This search determines the biaxial strain in its plane that brings the minimum direct gap of HfSe2 (single layer) to 1.60 eV (tolerance 0.01 eV). Each run is a PBE calculation in SIESTA 5.4.2. Runs are available only at 0, +1, +2 and +4 %.

The search starts at 0 %, where the value is 1.51 eV. With the first run at an end of the range and its result too low, the remaining candidates lie on one side. +2 % is run next and gives 1.56 eV.

A straight line through the last two runs reaches the target at about +3.6 %. The nearest available setting, +4 %, gives 1.60 eV. This meets the target of 1.60 eV within the allowed deviation. No further runs are needed.